### Finding the pressure that gives CdSe (wurtzite) a target density

At which pressure does the density of CdSe (wurtzite) come to 5.746 g/cm³, within 0.010 g/cm³? To answer this, PET-OMAD-S calculations are run in UPET 0.3.1 at several settings. The set of settings for which runs can be carried out is fixed to 0, 1, 2 and 3 GPa.

At 0 GPa, the first calculation gives 5.644 g/cm³. Because pressure raises the density, and the value so far is too low, the workflow moves to 2 GPa. This run gives 5.850 g/cm³. The last two results define a straight line that reaches the target at about 1.0 GPa. Since the closest setting available is 1 GPa, the next run uses it and gives 5.750 g/cm³. With this result inside the tolerance, the workflow stops, having used three runs in total.

All of the runs from the steps above are collected here in the order they were carried out.

```
pressure (GPa)  density (g/cm³)
0                         5.644
2                         5.850
1                         5.750
```